### Determination of the biaxial strain in the (100) plane yielding a specified strain normal to the plane for Y2GeO5 (C2/c)

A strain normal to the plane of 1.3 %, within 0.2 %, was sought for Y2GeO5 (C2/c) by varying the biaxial strain in the (100) plane. All runs were performed with PBEsol in VASP. Runs are restricted to the settings -2.4, -1.2, +1.2 and +2.4 %.

The first run, at +2.4 %, gave -1.6 %. The result up to this point was too low. This, together with the fact that a crystal that is stretched in a plane usually gets thinner across it, led to +1.2 % being calculated next, and -0.8 % was obtained.

A straight line through the last two runs reaches the target at about -1.9 %. The nearest available setting, -2.4 %, gave 1.4 %. This result is within the tolerance, so the search was concluded.

A complete list of the runs, arranged in order of execution, is given in the following table.

```
strain (%)  normal strain (%)
2.4                      -1.6
1.2                      -0.8
-2.4                      1.4
```